To find the pressure giving CrB2 (P6/mmm) a net spin moment per atom of 0.217 μB (tolerance 0.005 μB), a series of PBEsol calculations was run in FLEUR MaX-R8.1. Structures were taken from a prior relaxation with PBE. Permitted settings for the runs: 0, 4, 8 and 16 GPa.

Run 1 at 0 GPa gives 0.316 μB. Because the first run was made at an end setting and gave a value above the target, the search can continue on one side only. The next run uses 8 GPa and gives 0.261 μB. A straight line through the last two runs reaches the target at about 14.4 GPa. The nearest available setting is 16 GPa, which gives 0.220 μB. This is within the tolerance, and the search ends.

The following table lists all runs in chronological order.

| pressure (GPa) | net moment per atom (μB) |
|---|---|
| 0 | 0.316 |
| 8 | 0.261 |
| 16 | 0.220 |